We look among 10 crystals of space group P6_3/mmc for one with a volume per atom of 17.228 Å³, within 0.300 Å³. The volume per atom is calculated with vdW-DF-cx in VASP 6.6.1, one candidate after another. The known values of the mean atomic mass for all candidates are collected in the table below.

```
candidate	mean atomic mass (u)
Cr2AlC	35.75
PbS	119.63
Hf2InC	120.95
Ti2GeC	45.09
BN	12.41
Ti2AlC	33.68
Ti2SiC	33.96
V2AlC	35.22
Ti2SnC	56.61
Zr2AlC	55.36
```

The search is guided by a trend seen in earlier results for crystals of space group P6_3/mmc, namely that those with a higher mean atomic mass mostly also have a larger volume per atom. Starting with Ti2AlC, we obtain a volume per atom of 13.725 Å³. The result lies below the target, and we therefore turn to a crystal with a higher mean atomic mass: Zr2AlC, whose mean atomic mass is 55.36 u. It gives 17.138 Å³. With this value inside the tolerance, the search is complete after two runs, and this crystal is the one sought.